## Data on Cs3AgO (P6_3/mmc): volume per atom versus biaxial strain in the (10-10) plane

The search described below seeks the biaxial strain in the (10-10) plane at which Cs3AgO (P6_3/mmc) has a volume per atom of 36.73 Å³, within 0.09 Å³, with every run done with PBEsol in VASP. Runs are available at -3, -2, -1 and 0 % and at no other settings, which means the setting in question can only be one of these.

The first run, at −2 %, gives 37.33 Å³.

It is known that stretching a crystal usually gives it more volume. With the current value too high, this pointed the search toward −3 %, and the run there gave 36.73 Å³.

After two runs, the setting −3 % gives 36.73 Å³ and thus meets the target of 36.73 Å³.